# How biaxial strain in the (100) plane controls the volume per atom of ZnCdBi4O12 (Pm)

At what biaxial strain in the (100) plane does the volume per atom of ZnCdBi4O12 (Pm) reach 14.8 Å³, within 0.1 Å³? Calculations with PBE in VASP 6.6.1 answer this. For this search, the available settings are -1.6, -0.8, 0, +0.8 and +1.6 %. Values in between cannot be calculated.

Run one is at 0 %. It yields 14.5 Å³. Our value is too low. Because stretching a crystal usually gives it more volume, the search moves toward +1.6 %. That run gives 14.8 Å³. That is close enough to 14.8 Å³. The search stops after two runs.